The goal is a density of states near the Fermi level of 1.117 states/eV per atom for Pd (fcc), within 0.020 states/eV per atom. The setting varied is the share of Pd replaced by Ru. Calculations use PBE in GPAW 26.7.0. Calculations are restricted to the settings 25, 50, 75 and 100 %.

Run one uses 25 %. It yields 1.618 states/eV per atom. The first run used the setting at one end of the range, and its value is too high. Only settings on one side of it remain. The next run uses 50 %. It gives 1.488 states/eV per atom. The last step went in the right direction but not far enough. The next run goes further, to 100 %. It gives 1.125 states/eV per atom. The target of 1.117 states/eV per atom is reached within the tolerance. The search stops after three runs.